For PtS (rock salt), we search for the share of S replaced by Se that brings the volume per atom to 19.0 Å³, within 0.1 Å³. Each run uses BEEF-vdW in VASP. The available runs use 0, 25, 50, 75 and 100 %, and nothing lies in between.

The search begins at 25 %, which gives 17.1 Å³.

This is too low, and a single run does not show which way to go. A second run at 75 % gives 18.4 Å³.

A straight line through the last two runs reaches the target at about 98 %. The nearest available setting is 100 %, and it gives 19.0 Å³.

This lies within the tolerance, so the search stops after three runs.

The table lists each of these runs in turn, from first to last.

```
share replaced (%),volume per atom (Å³)
25,17.1
75,18.4
100,19.0
```